The question addressed was which of 11 crystals of space group R3m that contain chlorine would have a density of 2.754 g/cm³ with a tolerance of 0.100 g/cm³. Calculations with PBE in VASP 6.6.1 were performed on one candidate at a time.

The following table gives the mean atomic mass of each candidate, which was known before the search began.

| candidate | mean atomic mass (u) |
|---|---|
| Cl | 35 |
| Si4Cl | 30 |
| CsCl | 84 |
| H3ClO | 11 |
| SnBrCl3 | 61 |
| AgCl | 72 |
| Zn2Cl | 55 |
| ZrBrCl3 | 55 |
| LiCl | 21 |
| WH3Cl4 | 41 |
| TaCl3F | 61 |

Earlier work on crystals of space group R3m that contain chlorine had shown a general tendency for a higher mean atomic mass to accompany a higher density, and the search followed this tendency. Si4Cl was calculated first, and its density was found to be 2.414 g/cm³. Being too low, the result led to the choice of Cl, a crystal with a higher mean atomic mass of 35 u, which yielded 1.219 g/cm³. The value for Cl departed from the target rather than approaching it, indicating that factors other than the mean atomic mass were involved. To raise the result, a candidate with a higher mean atomic mass was selected, namely SnBrCl3 (61 u). It gave 3.292 g/cm³. The value lay above the target, so the search moved to a lower mean atomic mass. For Zn2Cl, with 55 u, the calculation gave 3.696 g/cm³. Against the expected tendency, Zn2Cl gave a value further from the target, so the mean atomic mass could not account for everything. To lower the result, a candidate with a lower mean atomic mass was selected, namely WH3Cl4 (41 u). It gave 2.787 g/cm³. This crystal satisfied the requirement of 2.754 g/cm³, and the search closed after five runs.